For Ge2Pb (P-6m2), the lattice parameter a depends on the share of Ge replaced by Si. The aim is to find the setting that gives 4.2042 Å within a tolerance of 0.0080 Å, and PBE calculations in VASP 6.6.1 are used for this. The settings at which a calculation may be performed are restricted to 0, 12.5, 62.5, 75 and 100 %.

First, the calculation is carried out at 12.5 %. The result is 4.3439 Å. As the result lies too high and one run gives no direction, a second calculation is carried out at 75 %. It yields 4.2488 Å. The last step went in the right direction but not far enough, so the setting is moved further, to 100 %. This gives 4.2010 Å. This value is accepted, as it lies within the tolerance of the target.